The task is to find, among 13 crystals of four elements, a crystal whose effective hole mass is 1.234 mₑ to within 0.090 mₑ. Each candidate is calculated separately using SIESTA with vdW-DF-cx. The crystal structures used here had already been relaxed with r2SCAN before I ran these calculations. Before choosing, I collected the band gap of each candidate from earlier calculations, as shown in the following table.

| candidate | structure | band gap (eV) |
|---|---|---|
| Sc2PbB2S7 | R32 | 2.14 |
| LuGe3H3O6 | R3m | 2.09 |
| YGe3H3O6 | R3m | 2.11 |
| LuSc2AlO6 | P-6m2 | 3.38 |
| Mg2Cd2HgTe5 | C2 | 1.14 |
| AlAu2BiO4 | P-3m1 | 0.45 |
| CsLiMoS4 | F-43m | 1.53 |
| LaLu2YO6 | P4/mmm | 1.15 |
| CsInMoS4 | F-43m | 1.02 |
| La3Ti2N3O4 | I-4m2 | 1.03 |
| CaGeH2O4 | I-42d | 4.39 |
| SrGeH2O4 | I-42d | 4.32 |
| ScAu2BiO4 | P-3m1 | 1.14 |

Earlier results for crystals of four elements show that those with a larger band gap mostly have a larger effective hole mass, and I used this to guide my choice.

The first candidate is AlAu2BiO4, with an effective hole mass of 0.459 mₑ. The value is too low. So the next pick is CsLiMoS4, whose band gap is larger, at 1.53 eV. It gives 1.264 mₑ. This crystal is the one that matches the target of 1.234 mₑ, so the search is complete.